Selection of a crystal from crystals of four elements by its Young's modulus

Among 11 crystals of four elements, we look for a Young's modulus of 210 GPa, within 7 GPa, by computing one candidate at a time with MACE-MPA-0+D3(BJ) in MACE. Earlier calculations provide the formation energy of each candidate, listed in the following table.

\begin{tabular}{lr}
\hline
candidate & formation energy (eV/atom) \\
\hline
Zr2GeSnO8 (I-42m) & -2.703 \\
Ca2TiPtO6 (C2/m) & -2.557 \\
YAlGaN3 (Cm) & -1.261 \\
Ce2AlGaO6 (R-3) & -3.110 \\
AlGaP2Se8 (C2) & -0.285 \\
Sc2InCu3O6 (C2/m) & -2.072 \\
RbKSn2O3 (R-3m) & -1.621 \\
AlGaIn3N5 (R3m) & -0.363 \\
BaTi2SnO6 (P4/mmm) & -2.862 \\
Ba2GdSbO6 (Fm-3m) & -2.913 \\
Li6AsPO8 (Pm) & -2.371 \\
\hline
\end{tabular}

The choice of candidates follows a trend seen in earlier results for crystals of four elements. In these, a higher formation energy usually comes with a lower Young's modulus. The first candidate is YAlGaN3, whose Young's modulus comes out at 175 GPa. A lower formation energy should raise the result, so we calculate RbKSn2O3, with −1.621 eV/atom, and find 44 GPa. The result for RbKSn2O3 moves away from the target, against the rule of thumb, so the formation energy is not all that counts. We continue the search. Since the result is too low, the next candidate has a lower formation energy. Ce2AlGaO6 (−3.110 eV/atom) gives 205 GPa. We reach the target with Ce2AlGaO6, at 205 GPa, after three runs in total.